Search over number of layers for a set band gap in GaInSeS (R3m)

For GaInSeS (R3m), the question is which number of layers gives a band gap of 2.00 eV, to within 0.08 eV. It is answered with HSE06@PBE calculations in GPAW. Each structure had first been relaxed with PBE+D3(BJ). The choice of setting is confined to 1, 2, 3 and 4 layers.

The first run, at 3 layers, gives 1.52 eV. This lies below the target, and one point gives no direction. A second run at 4 layers returns 1.16 eV. That moved away from the target. Going the other way, to 2 layers, gives 1.97 eV. The result is close enough to the target, and no further runs are needed.